LuYN2 (P-3m1): pressure required for a target mean nearest-neighbour distance

The aim is the pressure that brings the mean nearest-neighbour distance of LuYN2 (P-3m1) to 2.3820 Å, within 0.0030 Å. Calculations with r2SCAN in VASP answer this. The accessible settings are limited to 0, 4, 8, 12 and 16 GPa.

Starting at 0 GPa, the result is 2.4090 Å. Because pressure usually brings the atoms closer together, a value that is too high calls for 4 GPa. This gives 2.3916 Å. From a straight line through the last two results, the target lies at about 6.2 GPa. We run at 8 GPa, the nearest setting available, and obtain 2.3756 Å. Neither 4 GPa nor 8 GPa, which are neighbours among the available settings, gives a result within tolerance, although the target 2.3820 Å lies between their results. Of the two, 8 GPa is closer, with 2.3756 Å. A linear estimate places the target at about 6.4 GPa.